Runs with PBEsol in CP2K 2026.2 determine at which biaxial strain in its plane the film height of GaGeSbTe4 (single layer) comes to 10.26 Å, within 0.02 Å. The available settings are limited to 0, +1.2, +2.4 and +3.6 %.

The run at 0 % comes first and gives 10.56 Å.

With the value of the first run too high at the extreme setting, the search can proceed in one direction only. It continues with +2.4 %, giving 10.27 Å. This is within tolerance of the target, 10.26 Å, and the search ends after two runs.